Finding the biaxial strain in the (001) plane that gives Cu2ZnSnS4 (I-4) the wanted mean nearest-neighbour distance

At what biaxial strain in the (001) plane does the mean nearest-neighbour distance of Cu2ZnSnS4 (I-4) come to 2.3403 Å, within 0.0008 Å? This is settled by calculations with MACE using MACE-MPA-0. In practice this question can only be addressed at -1.6, -0.8, 0, +0.8 and +1.6 %, since these are the only settings at which runs are possible.

Starting at -1.6 %, one obtains 2.3341 Å. The result so far was too low, and since stretching a crystal usually moves its atoms apart, the next run used -0.8 %, which gave 2.3382 Å. The last step did not go far enough, so the search advances to 0 %, obtaining 2.3423 Å. The search thus closed without success. Between the adjacent settings -0.8 % and 0 % the result passes through the target of 2.3403 Å, yet neither of them lies within the tolerance. The nearer is 0 %, which gives 2.3423 Å, and linear interpolation between the two results points to a setting of about -0.39 %.